**Target heat capacity at 300 K in crystals that contain lithium**

Which of 14 crystals that contain lithium has a heat capacity at 300 K of 23.7 J/(K·mol of atoms), within 0.2 J/(K·mol of atoms)? The heat capacity at 300 K is calculated with PBEsol in VASP, one candidate at a time.

The table lists the mean nearest-neighbour distance of each candidate from earlier calculations.

| candidate | structure | mean nearest-neighbour distance (Å) |
|---|---|---|
| LiZnPtSn | F-43m | 2.7285 |
| LiBeP | P4/nmm | 2.3313 |
| LiAl | Fd-3m | 2.7409 |
| LiSbTe2 | R-3m | 2.9943 |
| NaLi3 | Fm-3m | 3.1561 |
| LiCu3 | Cu3Au type | 2.5296 |
| LiInTe2 | I-42d | 2.7455 |
| Li2AgAu | Heusler | 2.6638 |
| NaLi5Sb2 | P3m1 | 2.7576 |
| NaLiNb2O6 | R3 | 1.9623 |
| Li2PdSb | F-43m | 2.7249 |
| LiAl2Pt | Heusler | 2.6141 |
| NaLi2Rh3O6 | C2/m | 2.0776 |
| K2Li2SeS | Imma | 2.7641 |

The choice is guided by earlier results. For crystals that contain lithium, a larger mean nearest-neighbour distance mostly means a higher heat capacity at 300 K.

We start with NaLiNb2O6, which gives 19.8 J/(K·mol of atoms). The result is below the target, so we pick a crystal with a larger mean nearest-neighbour distance. This is Li2PdSb, with 2.7249 Å. It yields 23.2 J/(K·mol of atoms). A linear estimate from the last two results points to a mean nearest-neighbour distance of about 2.8370 Å. The closest candidate left is K2Li2SeS, with 2.7641 Å. Its result is 23.6 J/(K·mol of atoms). This crystal meets the target. No further candidates are needed.